The aim was to find the share of Hf replaced by Nb that brings the lattice parameter a of HfC (rock salt) to 4.6044 Å, within a tolerance of 0.0080 Å, on the basis of PBE calculations carried out in Quantum ESPRESSO. Runs can be carried out only at 0, 25, 50, 75 and 100 %, with no intermediate settings.

The first run, at 50 %, gives 4.5623 Å. As the value falls short of the target and one run alone gives no indication of direction, we tried 0 % next and obtained 4.6522 Å.

From a straight line through the last two points, the target should lie at roughly 27 %. The run at 25 %, the nearest setting available, yields 4.6056 Å. With this result inside the tolerance, the search stops, having taken three runs in total.

For completeness, every run discussed in this section is collected in the following table in chronological order.

```
share replaced (%)	a (Å)
50	4.5623
0	4.6522
25	4.6056
```